Reaching a set effective electron mass in Al2Ga5InSe8 (P3m1) by varying the biaxial strain in the (0001) plane

Which biaxial strain in the (0001) plane puts the effective electron mass of Al2Ga5InSe8 (P3m1) at 0.110 mₑ, within 0.008 mₑ? Calculations with PBE+D3(BJ) in GPAW settle it. Runs are only available at -3, -1.5, 0, +1.5 and +3 %.

The first run, at 0 %, gives 0.134 mₑ. That is too high, and one run doesn't tell which way to go, so I tried +3 %: 0.086 mₑ. A straight line through the last two runs reaches the target at about +1.5 %. The nearest available setting is +1.5 %, which gives 0.114 mₑ. That meets the target of 0.110 mₑ within the tolerance, so no further runs are needed.